The aim is to find the strain along [001] under uniaxial stress at which HfSi2GeSn2N8 (Cm) attains a volume per atom of 10.950 Å³, to within 0.010 Å³. Calculations with PBEsol in Quantum ESPRESSO provide the answer. Only the settings -1.6, -0.8, 0, +0.8 and +1.6 % enter the calculations, so the answer must come from among them.

The search starts at 0 %, where the result is 11.048 Å³. The value so far is too high. Since stretching a crystal usually gives it more volume, the search moves to −1.6 %, which gives 10.946 Å³. This meets the target of 10.950 Å³ within the tolerance, so no further runs are needed.